Among 12 crystals that contain carbon, one with a Young's modulus of 49.2 GPa, within 10.0 GPa, is wanted. The calculations are done with MACE-MPA-0 in MACE 0.3.16, candidate by candidate. The table below collects the volume per atom of the candidates, taken from earlier calculations.

```
candidate	structure	volume per atom (Å³)
Sc2CN	P4/mmm	12.3
Ti2Mo2CN3	Imm2	10.0
Nb3CS2	P-3m1	14.4
Li4CS6O	P31m	16.7
ZrNbC2	Pmmn	12.2
Zr6C5N	P-31m	12.9
Zr7C3N4	C2/m	12.5
Ga2Fe3Mo3C2	P-4m2	12.4
TiNbSiC	R3m	13.7
Ti2W2C3N	Fmm2	10.3
Ga2CS	R3m	15.9
Al2CS	P3m1	15.7
```

The choice of candidate is guided by earlier results for crystals that contain carbon, in which a larger volume per atom mostly came with a lower Young's modulus.

For Ga2Fe3Mo3C2, the first candidate, the calculated Young's modulus is 253.0 GPa.

The value lies above the target. We therefore choose a crystal with a larger volume per atom, namely Al2CS (15.7 Å³), which gives 142.3 GPa.

Since the result is above the target, we look for a larger volume per atom. Li4CS6O, at 16.7 Å³, gives 53.9 GPa.

Since this is close enough to 49.2 GPa, we have found the crystal and stop here after three runs.